A target film height of 3.427 Å for W2Se3S (single layer), within 0.004 Å, is approached by varying the biaxial strain in its plane, with each run computed using PBE in the unnamed code. The accessible settings were limited to -2, -1, 0, +1 and +2 %, and no intermediate values were considered.

The first run, at 0 %, gives 3.445 Å. The result is too high. Since a single run does not indicate which direction to take, a further calculation at +2 % is made, yielding 3.405 Å. From a straight line through the two most recent results, the target is expected at about +0.9 %. At +1 %, the nearest available setting, 3.425 Å is obtained. With this value, the target of 3.427 Å is reached within the tolerance after three runs, and the search was stopped.

All runs described above are listed in the table below in the order in which they were performed.

| strain (%) | height (Å) |
|---|---|
| 0 | 3.445 |
| 2 | 3.405 |
| 1 | 3.425 |